**Adjustment of biaxial strain in the (001) plane to reach the required volume per atom of Zn2SO4 (P2/c)**

For Zn2SO4 (P2/c), the biaxial strain in the (001) plane is varied until the volume per atom equals 14.041 Å³ within 0.020 Å³. Each run is a PBE+D3(BJ) calculation in VASP. The accessible settings are limited to -1.5, -0.75, 0, +0.75 and +1.5 %.

The first run, at 0 %, gives 14.150 Å³.

Stretching a crystal usually gives it more volume. With the value too high, this points to -0.75 % as the next setting. Result: 14.049 Å³.

This satisfies the tolerance, so no further runs are needed. Total: two runs.